Target ionisation energy of GeSn (zinc blende): determination of the thickness of a hydrogen-capped film with (110) faces

Target: an ionisation energy of 4.54 eV for GeSn (zinc blende), within 0.02 eV, set by thickness of a hydrogen-capped film with (110) faces. Runs use PBE in SIESTA. Before these calculations, each structure was relaxed with PBEsol. The accessible settings are limited to 4.3, 6.5, 8.6 and 10.8 Å.

Starting at 4.3 Å gives 4.81 eV. Since the first run, at an extreme setting, came out too high, only the settings on one side remain. Setting 6.5 Å follows and gives 4.53 eV. The target 4.54 eV is met within the tolerance, which ends the search after two runs.